The search described below seeks the biaxial strain in the (0001) plane at which Co3Cu2 (P3m1) has an in-plane stress of -6.673 GPa, within 0.900 GPa, with every run done with PBE in VASP. Runs are available at -2, -1, +1 and +2 % and at no other settings, which means the setting in question can only be one of these.

Starting at -1 %, the calculation gives -4.179 GPa.

It is known that more stretching needs more tensile stress. With the current value too high, this pointed the search toward -2 %, and the run there gave -8.905 GPa.

Here the search stops short of success: the target -6.673 GPa lies between the results for -2 % and -1 %, with no setting in between, and neither result is within the tolerance. The closer one is -2 %, at -8.905 GPa, and linear interpolation suggests about -1.5 %.